The search covers 14 crystals that contain zirconium. Target: a formation energy of -0.87 eV/atom, tolerance 0.10 eV/atom. Each candidate is calculated separately with PBEsol in GPAW.

Candidate mean nearest-neighbour distances from earlier calculations are tabulated below.

| candidate | structure | mean nearest-neighbour distance (Å) |
|---|---|---|
| ZrHfO4 | P-42_1m | 2.09 |
| ZrTe | rock salt | 2.89 |
| Ba2ZrTiSe6 | P-3m1 | 2.76 |
| ZrSi2Ge3 | I-4m2 | 2.45 |
| Zr6NiTe2 | P-62m | 2.79 |
| Zr2TiPb3O9 | P3m1 | 2.07 |
| Zr2CdHgS6 | R32 | 2.48 |
| ZrHf2TiS8 | I-42m | 2.43 |
| Zr5HfN6 | P-6m2 | 2.27 |
| Zr2HfSn3O9 | Cmmm | 2.15 |
| ZrRu | CsCl type | 2.80 |
| SrZrBi2 | R-3m | 3.07 |
| Ca2ZrHfO6 | Fm-3m | 2.21 |
| Cs2ZrHfBr6 | P-3m1 | 2.92 |

For crystals that contain zirconium, earlier results show that those with a larger mean nearest-neighbour distance mostly have a higher formation energy. The next candidate is chosen on this basis.

Starting with ZrSi2Ge3, the calculated formation energy is 0.26 eV/atom.

To bring the value down, a crystal with a smaller mean nearest-neighbour distance is taken: ZrHfO4, at 2.09 Å. Its result is -3.49 eV/atom.

Joining the last two results by a straight line gives a mean nearest-neighbour distance of roughly 2.34 Å for the target. The closest candidate left is Zr5HfN6, with 2.27 Å. It gives -1.91 eV/atom.

A straight line through the last two results places the target at a mean nearest-neighbour distance of about 2.39 Å. Of the remaining candidates, ZrHf2TiS8 is nearest, at 2.43 Å, and gives -1.33 eV/atom.

The mean nearest-neighbour distance window set by the results and the search rule, 2.43 Å to 2.45 Å, contains no untried candidate, so the search ends without a match. The closest result was for ZrHf2TiS8, which gave -1.33 eV/atom.